Task: find the strain along [001] under uniaxial stress at which the transverse strain of TaAl3 (I4/mmm) reaches 0.352 % within 0.030 %, using LDA calculations in VASP. Only the settings -2, -1, +1 and +2 % are available for runs.

The run at +1 % comes out at −0.154 %. Because a crystal that is stretched in one direction usually shrinks across it, a value that is too low calls for −1 %. Result: 0.170 %.

The last two runs, joined by a straight line, point to about −2.1 %. At −2 %, the closest available, the result is 0.356 %. The result is close enough to 0.352 %, so the search is complete after three runs.